Calculations with PBE in GPAW are used to find the strain along [100] under uniaxial stress that brings the maximum zone-centre phonon frequency without LO shift of Al2SbP (P-4m2) to 380.09 cm⁻¹, within 0.70 cm⁻¹. Calculations can be done at -2.4, -1.2, 0, +1.2 and +2.4 % and at no other setting.

The search begins at 0 %, with a result of 373.12 cm⁻¹. The result falls short of the target, and a single run gives no direction. A second run at +1.2 % yields 372.60 cm⁻¹. The wrong direction was taken in the last step, so -1.2 %, on the other side, is tried next. It yields 380.34 cm⁻¹. The result lies close enough to 380.09 cm⁻¹, so the search stops after three runs. To reach exactly 380.09 cm⁻¹, the setting would need to be about -1.16 %, as interpolation between runs shows.